### Screening crystals that contain germanium for a target band gap

Among 13 crystals that contain germanium, we look for a band gap of 1.116 eV, within 0.020 eV, and run B3PW91 in PySCF 2.15.1 on one candidate at a time. We take the crystal structures as relaxed with PBE and do not relax them again.

The table lists the mean atomic mass of each candidate, which is already known.

| candidate | structure | mean atomic mass (u) |
|---|---|---|
| SiGe | wurtzite | 50.36 |
| GeTe | rock salt | 100.11 |
| Ge3SnTe3Se | Cm | 99.80 |
| SiGe7 | P-43m | 67.06 |
| SiGe | Imm2 | 50.36 |
| SiGe3 | P3m1 | 61.49 |
| Sc2GeSe4 | I-4m2 | 68.35 |
| SiGe | Pmna | 50.36 |
| SiGe2Sn | I-42d | 73.01 |
| Si6GeSn | R3m | 44.98 |
| Sc2GeS4 | I-4m2 | 41.54 |
| Si6GeSn | P-42m | 44.98 |
| Sc2GeTe4 | I-4m2 | 96.13 |

Earlier work on crystals that contain germanium shows the band gap mostly falling as the mean atomic mass rises, so candidates with a higher mean atomic mass are expected to have a smaller band gap.

1. The search starts with SiGe3 and yields 1.221 eV.
2. Too high. The next candidate, SiGe2Sn, has a higher mean atomic mass (73.01 u) and yields 1.117 eV.

That matches the target of 1.116 eV, and the search stops after two runs.